The target is a transverse strain of 0.28 % for Ga5As3P2 (I-4m2), with an accepted deviation of 0.03 %. The required strain along [100] under uniaxial stress is found from a series of GFN1-xTB calculations in tblite. Runs are restricted to the settings -1, -0.5, +0.5 and +1 %.

The search is started at -0.5 %, where 0.13 % is found. The next setting is -1 %, since the value so far is too low and a crystal that is stretched in one direction usually shrinks across it. The run with -1 % returns 0.26 %. The target is thereby met within the tolerance, so no further runs are made.